Target: a change in volume per atom of −0.6 %, within 0.1 %. Candidates: 9 point defects in crystals that contain carbon. I calculate them one by one with PET-MAD-S 1.6, in UPET.

Each candidate's distance to the site's neighbours, taken from earlier calculations, is shown below.

```json
[
  {"candidate": "WSiC2", "crystal structure": "P3m1", "defect": "16.7% B", "mean distance to neighbours (Å)": 1.78},
  {"candidate": "NbSi2C3", "crystal structure": "R3", "defect": "N-doped, cell of 24 atoms", "mean distance to neighbours (Å)": 1.96},
  {"candidate": "TiTa2NbC4", "crystal structure": "R3m", "defect": "Zr-doped, cell of 32 atoms", "mean distance to neighbours (Å)": 2.28},
  {"candidate": "C", "crystal structure": "diamond", "defect": "N-doped, cell of 54 atoms", "mean distance to neighbours (Å)": 1.56},
  {"candidate": "Na4CaCS", "crystal structure": "P-6m2", "defect": "P-doped, cell of 28 atoms", "mean distance to neighbours (Å)": 2.86},
  {"candidate": "Ge7SnC4", "crystal structure": "Cm", "defect": "P-doped, cell of 36 atoms", "mean distance to neighbours (Å)": 1.99},
  {"candidate": "TiC", "crystal structure": "rock salt", "defect": "B-doped, cell of 32 atoms", "mean distance to neighbours (Å)": 2.22},
  {"candidate": "Mg3TeC", "crystal structure": "Pm-3m", "defect": "Bi-doped, cell of 40 atoms", "mean distance to neighbours (Å)": 3.12},
  {"candidate": "Ga2CO", "crystal structure": "P3m1", "defect": "N-doped, cell of 36 atoms", "mean distance to neighbours (Å)": 1.97}
]
```

Among point defects in crystals that contain carbon, a larger distance to the site's neighbours has mostly gone with a larger change in volume per atom in earlier results. This guides my choice.

I begin with WSiC2 with 16.7% B and get a change in volume per atom of −2.4 %.

Too low a result was obtained, and the next candidate, Zr-doped TiTa2NbC4, was picked for its larger distance to the site's neighbours of 2.28 Å. Its result is 1.6 %.

A linear estimate gives a distance to the site's neighbours of about 2.00 Å. Among the remaining candidates, P-doped Ge7SnC4 is closest with 1.99 Å. It gives −0.6 %.

This is the crystal I was looking for.